This section identifies which of 9 crystals that contain arsenic reaches an estimated Vickers hardness of 6.4 GPa to within 0.1 GPa. Each candidate is calculated in turn with PBEsol in VASP.

The formation energy of each candidate is known from earlier calculations and is listed below.

| candidate | formation energy (eV/atom) |
|---|---|
| Ga3In2SbAs4 (I-4m2) | -0.19 |
| InBAsP (Pmm2) | 0.14 |
| Al4AsP3 (Pm) | -0.54 |
| Al3In2As3P2 (R3m) | -0.35 |
| AlIn2As2P (I-4m2) | -0.27 |
| Al2InAsP2 (I-4m2) | -0.40 |
| InAs (Pa-3) | -0.11 |
| Al3InAs2N2 (P-4m2) | -0.54 |
| AlIn3SbAs3 (P3m1) | -0.16 |

Among crystals that contain arsenic, a higher formation energy mostly goes with a lower estimated Vickers hardness, according to earlier results. The search uses this trend.

For Al3In2As3P2, the first candidate, the estimated Vickers hardness comes out as 5.4 GPa. The value is too low. We therefore turn to Al4AsP3, whose formation energy is lower at -0.54 eV/atom, and obtain 6.4 GPa. This matches the target of 6.4 GPa, so the search ends with this crystal.